Using PBEsol in GPAW, we calculated the Fermi velocity of one candidate at a time, looking among 9 crystals that contain hydrogen for a value of 3.27 ×10⁵ m/s within 0.10 ×10⁵ m/s. We took the crystal structures as previously relaxed with PBE. For every candidate, the mean atomic mass had been known beforehand. The table below gave it.

| candidate | mean atomic mass (u) |
|---|---|
| Mn2HN (R-3m) | 31.22 |
| CrH2 (fluorite) | 18.00 |
| ZrH2 (I4/mmm) | 31.08 |
| TiH2 (fluorite) | 16.63 |
| AuHF2 (P4/mmm) | 58.99 |
| ZrH (P4_2/mmc) | 46.12 |
| LiHF2 (P4/mmm) | 11.49 |
| VMoH (Cm) | 49.30 |
| TiH2 (I4/mmm) | 16.63 |

Earlier data on crystals that contain hydrogen showed a higher mean atomic mass mostly paired with a higher Fermi velocity. The next candidate was chosen with this in mind.

For the first candidate, LiHF2, the calculation gave 1.78 ×10⁵ m/s.

The value lay below the target, so the search moved to a higher mean atomic mass. For CrH2, with 18.00 u, the calculation gave 3.23 ×10⁵ m/s.

This crystal met the target within the tolerance, and the search ended after two runs.